The question is which of the 12 crystals of space group R3m reaches a maximum zone-centre phonon frequency without LO shift of 220.4 cm⁻¹ within 20.0 cm⁻¹. Each candidate gets its own calculation with MACE-MPA-0 in MACE.

The table below gives the mean nearest-neighbour distance of each candidate, taken from earlier calculations.

| candidate | mean nearest-neighbour distance (Å) |
|---|---|
| MgPbTeSe | 2.96 |
| Na2Li2SO | 2.32 |
| CaAlInO4 | 2.02 |
| Mn2CoNiSb2 | 2.54 |
| Co2Ni2PtSi10 | 2.33 |
| Mg3PbS4 | 2.52 |
| ZrHf4PC4 | 2.34 |
| ZrNbSiC | 2.37 |
| Zr2AuRhSn2 | 2.73 |
| Mg2Zn2SnO5 | 2.03 |
| InBiSbAs | 2.98 |
| TiTa2NbCo8 | 2.50 |

Among crystals of space group R3m, those with a larger mean nearest-neighbour distance mostly have a lower maximum zone-centre phonon frequency without LO shift. Earlier results show this. The search uses it.

The first calculation, for CaAlInO4, gives 682.1 cm⁻¹.

This is above the target. A candidate with a larger mean nearest-neighbour distance is needed, and Zr2AuRhSn2 (2.73 Å) is chosen. It gives 189.2 cm⁻¹.

This is below the target. A candidate with a smaller mean nearest-neighbour distance is needed, and Mg3PbS4 (2.52 Å) is chosen. It gives 358.3 cm⁻¹.

Since this exceeds the target, the search moves to a larger mean nearest-neighbour distance. Mn2CoNiSb2 has 2.54 Å and gives 223.4 cm⁻¹.

This crystal is the one sought. No further candidates need checking.